## Finding the strain along [010] under uniaxial stress that gives B8PN7 (Pm) a chosen volume per atom

We want to know at which strain along [010] under uniaxial stress the volume per atom of B8PN7 (Pm) comes to 6.630 Å³, allowing a deviation of 0.008 Å³. Calculations with GFN1-xTB in tblite give the answer. The runs can only be made at the following settings: -1.6, -0.8, 0, +0.8 and +1.6 %.

A first calculation at +1.6 % yields 6.706 Å³. At this point the value is too high. It is known that stretching a crystal usually gives it more volume, so the search moves to 0 %. The result there is 6.631 Å³. With this result close enough to 6.630 Å³, the search ends after two runs.